**A target density of states near the Fermi level among crystals of space group P-3m1**

The aim was to find, among 8 crystals of space group P-3m1, one whose density of states near the Fermi level is 0.368 states/eV per atom to within 0.020 states/eV per atom, calculating candidates one after another with r2SCAN-L in VASP 6.6.1. The mean nearest-neighbour distance of every candidate is available from earlier calculations and is collected here.

| candidate | mean nearest-neighbour distance (Å) |
|---|---|
| Y3Mg2Al | 3.187 |
| Cu2Sn3 | 2.706 |
| Y3Mg2Sn | 3.171 |
| Y3Mg2Zn | 3.174 |
| In3Cu2 | 2.750 |
| Al3Cu2 | 2.454 |
| Ga3Cu2 | 2.486 |
| Y3Mg2In | 3.202 |

Among crystals of space group P-3m1, a larger mean nearest-neighbour distance has mostly gone with a higher density of states near the Fermi level in earlier results, and this guides which candidate to try.

For Y3Mg2Sn, the first candidate, the density of states near the Fermi level is 0.647 states/eV per atom. This is too high, so we turned to a crystal with a smaller mean nearest-neighbour distance: In3Cu2, whose mean nearest-neighbour distance is 2.750 Å, gives 0.373 states/eV per atom. That is close enough to the target, 0.368 states/eV per atom, and the search ends with this crystal after two runs.